The share of In replaced by Al is to be found at which In4As3P (Pmm2) has a Poisson's ratio of 0.260, within 0.001. Calculations are done with PBE in VASP. Runs can be performed at the following settings only: 25, 50, 75 and 100 %.

The search begins at 100 %, which gives 0.255. The result from the first run, made at one end of the settings, is too low. The search is thus confined to one side, and 50 % follows. The value obtained is 0.268.

The last two runs, joined by a straight line, point to about 81 %. At 75 %, the nearest available, 0.260 is obtained. This result lies within the tolerance, so no further runs are needed. Total: three runs.